At which thickness of a hydrogen-capped film with (110) faces does the electron affinity of SiC (zinc blende) come to 2.80 eV, within 0.04 eV? This was determined from PBE0@PBE calculations performed in GPAW 26.7.0. The geometries were taken from earlier relaxations performed with PBEsol. Runs are available at 6.2, 9.2, 12.3 and 15.4 Å and at no other settings.

An initial calculation at 9.2 Å returned 2.45 eV.

With the value too low and only one run available, the direction was uncertain, so a second calculation was carried out at 15.4 Å. It gave 2.81 eV. With this value inside the tolerance, the search was concluded.